The question is which of 15 films with (11-20) faces has an ionisation energy of 6.551 eV within 0.100 eV. To answer it, we calculate the ionisation energy with optB88-vdW in CP2K 2026.2, taking the candidates one by one. The starting point for these calculations was a set of structures already relaxed with PBEsol.

The following table summarises the band gap for all candidates, as obtained in earlier calculations.

| candidate | crystal structure | film | band gap (eV) |
|---|---|---|---|
| LaYO3(11-20) | P3m1 | 7.6 Å | 2.74 |
| AgInTe2(11-20) | R-3m | 4.2 Å | 1.77 |
| Mg3P2(11-20) | P-3m1 | 12.4 Å | 0.92 |
| Ga2PN(11-20) | R3m | 3.5 Å | 2.37 |
| TlBiTeSe(11-20) | R3m | 4.4 Å | 1.23 |
| Ga3In2As5(11-20) | R3m | 4.1 Å | 1.51 |
| HfTeO(11-20) | P3m1 | 5.3 Å | 1.11 |
| AlInSbAs(11-20) | R3m | 4.3 Å | 1.57 |
| ScAlN2(11-20) | R-3m | 9.1 Å | 0.97 |
| BaCaF4(11-20) | R-3m | 4.1 Å | 5.85 |
| Al2SbAs(11-20) | R3m | 8.4 Å | 0.99 |
| Ga5As4P(11-20) | R3m | 4.0 Å | 1.57 |
| MgZnS2(11-20) | R3m | 3.9 Å | 3.12 |
| LiNbO3(11-20) | R3c | 5.1 Å | 3.61 |
| SrHfBiSb(11-20) | R3m | 4.3 Å | 0.82 |

Since earlier results for films with (11-20) faces mostly pair a larger band gap with a higher ionisation energy, we can use the band gap to steer the search among these candidates.

The search opens with Ga3In2As5(11-20), whose calculated ionisation energy is 5.162 eV. Since the value is too low, the search turns to a larger band gap, choosing LiNbO3(11-20) (3.61 eV). It gives 6.592 eV. Since this is within the tolerance of the target, this crystal is the one we were looking for.